Our target is a Young's modulus of 75.04 GPa, with a tolerance of 2.00 GPa, somewhere among 12 crystals that contain zinc. We calculate the candidates one by one with SevenNet-l3i5 in SevenNet 0.13.0.

We start from the formation energy of the candidates, taken from earlier calculations and collected in the table below.

```
candidate,structure,formation energy (eV/atom)
Mg2ZnCdO4,Pm,-1.904
MgZn4O5,Cm,-1.672
ZnCd2HgTe4,P3m1,-0.380
MgZn2CdO4,Amm2,-1.583
Li2ZnCdF6,R3,-2.556
CaZnCd2O4,P3m1,-1.531
MgZnCd4N4,P4/nmm,0.398
Mg2Zn3TeSe4,R3m,-0.823
Mn3Zn2Au,P-3m1,0.022
ZnAlCu12Bi2,P-6m2,0.095
Zn2AlInO5,P6_3/mmc,-1.906
Zn5TeSe3S,Imm2,-0.669
```

Earlier results for crystals that contain zinc show that those with a higher formation energy mostly have a lower Young's modulus. This guides which candidate to try next.

Our first calculation, for Mg2Zn3TeSe4, gives a Young's modulus of 47.17 GPa. The result is below the target. We move to a crystal with a lower formation energy, MgZn4O5 at -1.672 eV/atom, and obtain 109.67 GPa. A linear estimate based on the last two results points to a formation energy of about -1.202 eV/atom. The nearest candidate still available is CaZnCd2O4, with -1.531 eV/atom. It gives 57.32 GPa. The target lies above this result, so the search continues with MgZn2CdO4, which has a lower formation energy of -1.583 eV/atom. It yields 75.68 GPa. This crystal therefore meets the target of 75.04 GPa, and the search is complete after four runs.